**Searching crystals of four elements for a target longitudinal speed of sound**

Target: a longitudinal speed of sound of 3.5 km/s, within 0.2 km/s, among 13 crystals of four elements. Candidates are computed one by one using PBE in VASP. Known values of the mean atomic mass for the candidates:

```
candidate	structure	mean atomic mass (u)
Al5As2PN2	R3m	34
B6As2PN3	P31m	24
SrHfSb2Te2	P4mm	127
NbMoCN	P3m1	54
CsCaIBr2	Pmma	92
LiLaSn2O6	Fm-3m	48
TaNbP2O10	P4mm	35
Na2BiSbO4	C2	55
CdPbTeSe	R3m	132
Al2GaInN4	P-4m2	37
Li2Zn2AsP	P-4m2	42
BaSrNb2O6	Fm-3m	51
YScIn2N4	Pmm2	52
```

Among crystals of four elements, a higher mean atomic mass has mostly gone with a lower longitudinal speed of sound in earlier results. The choice follows this.

1. The search begins with BaSrNb2O6, at 6.8 km/s.
2. Since the value is too high, we pick CsCaIBr2 with its higher mean atomic mass (92 u) and obtain 2.9 km/s.
3. Below the target, hence Na2BiSbO4 next, whose mean atomic mass of 55 u is lower. Result: 3.4 km/s.

The target, 3.5 km/s, is met within tolerance, so the search ends with this crystal after three runs.